**Determination of the biaxial strain in the (0001) plane that yields a target band gap in LiAlO2 (R-3m)**

For LiAlO2 (R-3m), the biaxial strain in the (0001) plane is sought that yields a band gap of 5.88 eV, with a tolerance of 0.03 eV. Answers are obtained from WC calculations carried out with SIESTA 5.4.2. Runs could be performed exclusively at -1, -0.5, 0, +0.5 and +1 %, and no intermediate settings were considered.

The first run, at 0 %, gives 6.15 eV. The value lies above the target. To establish the direction of change, a second run at +0.5 % is made, giving 6.01 eV. From a linear estimate through the last two points, the target is expected near +0.96 %. We therefore run at +1 %, the closest available setting, and obtain 5.87 eV. This falls within the tolerance, and the search is accordingly concluded.